We want to find, among 12 crystals that contain bismuth, a crystal whose effective electron mass is 0.20 mₑ, allowing 0.01 mₑ. The effective electron mass is calculated for one candidate after another with PBE+D3(BJ) in VASP. The table below gives the band gap of the candidates, as found in earlier calculations.

| candidate | band gap (eV) |
|---|---|
| Bi2SbAsS4I4 (Pm) | 1.32 |
| Ba3Na3BiP2 (P-6) | 0.50 |
| CuBiSCl2 (Cmcm) | 0.68 |
| BiSbSe2I2 (P2_1/m) | 1.25 |
| Bi2S3 (R-3m) | 0.57 |
| Bi2S2ICl (Pmn2_1) | 1.74 |
| InBi2SbS6 (R3m) | 0.63 |
| AlBiTeSe2 (R3m) | 0.43 |
| LaBiI2O2 (P4mm) | 1.64 |
| BiSbSe2I2 (Pmc2_1) | 1.38 |
| Bi2Sb2TeSe2S3 (Pm) | 0.46 |
| Bi3SbS4Br4 (Pm) | 1.75 |

We are guided by earlier results for crystals that contain bismuth, in which those with a larger band gap mostly show a larger effective electron mass. The search begins with Bi3SbS4Br4, whose effective electron mass turns out to be 0.39 mₑ. Since the value is too high, we pick a candidate with a smaller band gap. That is Bi2Sb2TeSe2S3, at 0.46 eV, which yields 0.21 mₑ. This crystal satisfies the requirement, and we can stop after two runs.